**Screening crystals of space group Cmcm by static permittivity**

Which of 11 crystals of space group Cmcm has a static permittivity of 5.61, within 0.60? Static permittivity is calculated one candidate at a time with PBE in VASP. From earlier calculations, the candidates have the following band gaps.

```
candidate  band gap (eV)
Al2O3              4.259
Li4SiO4            5.314
NaClO4             5.439
LiClO4             5.738
Li4GeO4            4.144
Li4GeS4            2.058
K2AgSb             1.178
TlCl               2.641
K2AgP              1.219
LiTaO3             3.670
LiMgVO4            3.339
```

For crystals of space group Cmcm, earlier results link a larger band gap mostly to a lower static permittivity, which guides the next choice.

LiTaO3 first: 9.06. The result is too high, so Li4GeO4 follows, its band gap larger at 4.144 eV. Result 7.40. Linear estimate from the last two results: band gap about 4.655 eV. Closest remaining is Al2O3, at 4.259 eV, giving 82.59. Contrary to the guide, Al2O3 is further off. Band gap alone does not set the result. Continuing. To bring the result down, NaClO4 was tried, having a larger band gap of 5.439 eV. It gives 5.78. That meets the target. The search ends with this crystal after four runs.